### Which of the crystals that contain magnesium has the required maximum zone-centre phonon frequency without LO shift

Exercise: which of 11 crystals that contain magnesium has a maximum zone-centre phonon frequency without LO shift of 490 cm⁻¹, within 10 cm⁻¹? The maximum zone-centre phonon frequency without LO shift is calculated one candidate at a time with PET-OMat-S in UPET 0.3.1.

The table lists the volume per atom of every candidate, taken from earlier calculations.

```
candidate,structure,volume per atom (Å³)
Mg3SeS2,I4/mmm,18.9
LaMgAg2,Heusler,23.9
MgZn3CdSe5,Imm2,25.5
MgIn2Se2S2,C2,28.0
MgSnPbS3,P3m1,23.2
Li5MgP,P4/mmm,18.5
Mg4SiSn3N8,P3m1,13.5
Ac4MgHgGe2,R-3m,31.6
Mg3Zn2Cd3Se8,Pm,27.1
Mg2HgTe3,Imm2,35.3
Rb2Mg2BiSb,P4mm,36.0
```

Among crystals that contain magnesium, a larger volume per atom mostly goes with a lower maximum zone-centre phonon frequency without LO shift, according to earlier results. The search uses this rule. A first calculation, for LaMgAg2, yields a maximum zone-centre phonon frequency without LO shift of 162 cm⁻¹. This is too low, so a crystal with a smaller volume per atom is tried next: Mg4SiSn3N8, whose volume per atom is 13.5 Å³. It gives 903 cm⁻¹. A straight line through the last two results puts the target at a volume per atom of about 19.3 Å³. Of the remaining candidates, Mg3SeS2 comes nearest (18.9 Å³). It gives 270 cm⁻¹. A linear estimate based on the last two runs points to a volume per atom of about 17.0 Å³. Li5MgP, at 18.5 Å³, is the nearest remaining choice and gives 427 cm⁻¹. The search for a crystal with 490 cm⁻¹ ends without a match. The rule and the results so far place the required volume per atom between 13.5 Å³ and 18.5 Å³. No untried candidate has volume per atom in this range. The closest of the computed values was that of Li5MgP, namely 427 cm⁻¹.